## Finding the strain along [001] under uniaxial stress that gives SiGeO4 (P2_1/c) the minimum direct gap we want

Our goal here is a minimum direct gap of 2.693 eV for SiGeO4 (P2_1/c), within 0.009 eV. We vary the strain along [001] under uniaxial stress and calculate each setting with PBE in FLEUR MaX-R8.1. We can only run calculations at -1, 0, +1 and +2 %, so those are the settings we have to work with.

Running first at 0 %, we get 2.665 eV. That is too low, and one run doesn't tell us which way to go, so we try +1 % next, which gives 2.625 eV.

A straight line through the last two runs hits the target at about −0.7 %. The nearest setting we can use is −1 %, and it gives 2.712 eV. No setting does the job. The neighbours −1 % and 0 % bracket 2.693 eV, but both miss the tolerance. Of the two, −1 % gets nearest, with 2.712 eV. Interpolating linearly between them, we would hit 2.693 eV at about −0.6 %.